Target volume per atom for TiSi3C4 (P-4m2): search over strain along [001] under uniaxial stress

Using MACE with MACE-MPA-0, we vary the strain along [001] under uniaxial stress for TiSi3C4 (P-4m2) until its volume per atom comes to 11.185 Å³, within 0.005 Å³. We can run the calculation at -1.2, 0, +1.2 and +2.4 %, but not at any other setting.

The first run, at 0 %, gives 11.220 Å³. The current result is too high, and stretching a crystal usually gives it more volume. The search accordingly continues with −1.2 % and obtains 11.187 Å³. This is within the tolerance, so the search stops here.